## Determination of the biaxial strain in the (0001) plane that sets the band gap of AlGa2InO6 (R3)

The aim is to find the biaxial strain in the (0001) plane at which AlGa2InO6 (R3) has a band gap of 2.784 eV, within 0.010 eV. The band gap is calculated with PBEsol in VASP. For this search, runs are limited to -4.5, -3, -1.5 and 0 %.

Starting point: 0 %, with a result of 2.611 eV.

The first run used the outermost setting and gave a value that is too low. Only settings on one side remain, so the next run uses -1.5 %. It gives 2.784 eV.

This is within the tolerance of the target, and the search stops after two runs.